Which of 12 crystals that contain zirconium has an elastic constant C12 of 175.93 GPa, within 4.00 GPa? The elastic constant C12 is determined for one candidate at a time with UPET using PET-OMat-S.

The table below lists the mean nearest-neighbour distance of each candidate, taken from earlier calculations.

```
candidate   structure  mean nearest-neighbour distance (Å)
Zr2Ta3CrN6       P3m1                               2.2081
ZrAg5           F-43m                               2.8668
Mg2ZrSnS6          R3                               2.5427
Zr4Ni7Ge6       Im-3m                               2.5444
Zr2HfW3N6         P-6                               2.0774
ZrTaC2          P-3m1                               2.2784
ZrHf2CN2       I4/mmm                               2.2785
Ba2ZrTiO6        P4mm                               2.1970
ZrCrSiC           R3m                               2.2217
Sr2ZrCrO6      P4/mmm                               2.1216
ZrO2           rutile                               2.1161
ZrAl8          I4/mmm                               2.8322
```

Since earlier results for crystals that contain zirconium show that those with a larger mean nearest-neighbour distance mostly have a lower elastic constant C12, the mean nearest-neighbour distance of each candidate offered a guide to where its elastic constant C12 would lie. The first calculation, for Zr4Ni7Ge6, returns 117.79 GPa. Because the last value is too low, ZrCrSiC is chosen next for its smaller mean nearest-neighbour distance of 2.2217 Å, yielding 105.50 GPa. With ZrCrSiC the search moves away from the target, which indicates that the mean nearest-neighbour distance alone does not decide the outcome. As the result falls short of the target, the search turns to a crystal with a smaller mean nearest-neighbour distance, namely Zr2HfW3N6 (2.0774 Å), and obtains 215.92 GPa. A straight line through the last two results puts the target at a mean nearest-neighbour distance of about 2.1297 Å. Of the remaining candidates, Sr2ZrCrO6 comes nearest with 2.1216 Å, and it gives 109.59 GPa. The value lies below the target, which points to a candidate whose mean nearest-neighbour distance is smaller. For ZrO2, with 2.1161 Å, the result is 175.38 GPa. This value matches the target of 175.93 GPa within the tolerance, so this crystal is the one sought.